**Finding the biaxial strain in the (10-10) plane at which Al2PN (P3m1) reaches a target density**

The question here is at which biaxial strain in the (10-10) plane the density of Al2PN (P3m1) reaches 2.763 g/cm³, within 0.007 g/cm³. Calculations with SCAN in VASP are used to answer it. Within this work, runs are possible at -1.2, 0, +1.2 and +2.4 % and at no other settings.

Starting at +1.2 %, the calculation gives 2.715 g/cm³.

It is known that stretching a crystal usually lowers its density. With the present value too low, the next run therefore uses −1.2 %, which yields 2.805 g/cm³.

A straight line through the last two runs reaches the target at about −0.1 %. The nearest available setting is 0 %, and it gives 2.761 g/cm³.

Since this result is close enough to the target of 2.763 g/cm³, the search ends.